We seek a crystal among 11 point defects in crystals that contain tellurium with a maximum gap near the Fermi level of 0.842 eV, within 0.040 eV. The maximum gap near the Fermi level is computed for one candidate at a time. The calculations use PBEsol in GPAW 26.7.0.

The distances to the site's neighbours below are taken from earlier calculations, one per candidate.

<table>
<tr><th>candidate</th><th>crystal structure</th><th>defect</th><th>mean distance to neighbours (Å)</th></tr>
<tr><td>Zn3Te2S</td><td>P3m1</td><td>16.7% Sb</td><td>2.57</td></tr>
<tr><td>WMoTe2S2</td><td>–</td><td>25% V, sheet</td><td>2.49</td></tr>
<tr><td>Cd4Te3Se</td><td>R3m</td><td>Sb-doped, cell of 32 atoms</td><td>2.74</td></tr>
<tr><td>MgZnTe2</td><td>P-4m2</td><td>12.5% Sb</td><td>2.68</td></tr>
<tr><td>GeTe2O6</td><td>P2_1/c</td><td>8.33% F</td><td>2.23</td></tr>
<tr><td>GeSb2Te4</td><td>–</td><td>In-doped, sheet, cell of 28 atoms</td><td>3.02</td></tr>
<tr><td>LiGaTe2</td><td>I-42d</td><td>Ge-doped, cell of 40 atoms</td><td>2.73</td></tr>
<tr><td>Ge3TeSeS</td><td>P3m1</td><td>Bi-doped, cell of 24 atoms</td><td>2.77</td></tr>
<tr><td>Ga2In2TeSe3</td><td>–</td><td>8.33% As, sheet</td><td>2.49</td></tr>
<tr><td>SrLi3GaTe4</td><td>P-43m</td><td>Zn-doped, cell of 36 atoms</td><td>2.66</td></tr>
<tr><td>KAlTe2</td><td>I4/mcm</td><td>Ge-doped, −2% biaxial strain in the (001) plane, cell of 32 atoms</td><td>2.74</td></tr>
</table>

Earlier results for point defects in crystals that contain tellurium show a pattern. Those with a larger distance to the site's neighbours mostly have a smaller maximum gap near the Fermi level. This guides the choice.

The first calculation is for Ge-doped KAlTe2. It yields 0.799 eV. This is too low. So a crystal with a smaller distance to the site's neighbours comes next. That is Ge-doped LiGaTe2, with a distance to the site's neighbours of 2.73 Å. It gives 0.836 eV. That is the crystal we wanted. The search took two runs.